Target: density of states near the Fermi level of 0.34 states/eV per atom (tolerance 0.01 states/eV per atom). Candidates: 9 crystals that contain hafnium. Method: PBE, FLEUR MaX-R8.1, one candidate per run. The following table lists the known mean atomic mass of each candidate.

| candidate | structure | mean atomic mass (u) |
|---|---|---|
| Hf2TiCN2 | Imm2 | 74.1 |
| SrHfCu2Sb4 | P4mm | 110.0 |
| HfTa3Si4 | Pm | 104.2 |
| HfTa2O6 | P-3m1 | 70.7 |
| HfC | NiAs type | 95.3 |
| Hf3Ge2 | P4/mbm | 136.1 |
| HfNbN2 | P4/mmm | 74.9 |
| HfTiSi2 | Pmn2_1 | 70.6 |
| Zr4HfN5 | I4/m | 61.3 |

The choice of the next candidate follows a trend seen in earlier results for crystals that contain hafnium: a higher mean atomic mass mostly comes with a higher density of states near the Fermi level.

For HfTa3Si4, the first candidate, the calculation gives 0.50 states/eV per atom. Too high. Next candidate with a lower mean atomic mass: HfNbN2 (74.9 u), result 0.44 states/eV per atom. The result exceeds the target. The next choice, Zr4HfN5, has a lower mean atomic mass of 61.3 u and gives 0.35 states/eV per atom. The result matches 0.34 states/eV per atom, so this crystal is the one sought. The search ends after three runs.